### Which share of O replaced by N gives CaRhO3 (Cmcm) the wanted lattice parameter c

The question is at which share of O replaced by N the lattice parameter c of CaRhO3 (Cmcm) reaches 7.384 Å, within 0.003 Å. I answered it with SevenNet-0 calculations in SevenNet 0.13.0. Settings other than 0, 5.56, 8.33 and 16.67 % cannot be run.

Starting at 0 % gives 7.410 Å. With the first run at the limit of the range giving a value that was too high, every remaining setting lies on one side of it. Next in line was 8.33 %, which gave 7.375 Å. The last two runs give a linear estimate of about 6.2 %. The next run is at 5.56 %, the nearest setting, and gives 7.385 Å. That is within the tolerance of the target, so the search ends here.